Search over the strain along [111] under uniaxial stress for a desired transverse strain of Si3SnC4 (P-43m)

For Si3SnC4 (P-43m), the aim is a transverse strain of -0.21 % within 0.02 %. The strain along [111] under uniaxial stress is varied, and each setting is calculated with LDA in the unnamed plane-wave code. The available settings for this search are -1.6, -0.8, +0.8 and +1.6 %, so the answer has to be taken from these alone.

A first calculation at -1.6 % gives a value of 0.23 %. Because a crystal that is stretched in one direction usually shrinks across it, a result that is too high tells us which side of the range to try next. We therefore choose -0.8 % and obtain 0.11 %. From a straight line through the latest two values, the target falls at roughly +1.33 %. Running the nearest setting, +1.6 %, gives -0.20 %. Since this matches the target of -0.21 % within the tolerance, no further runs are needed.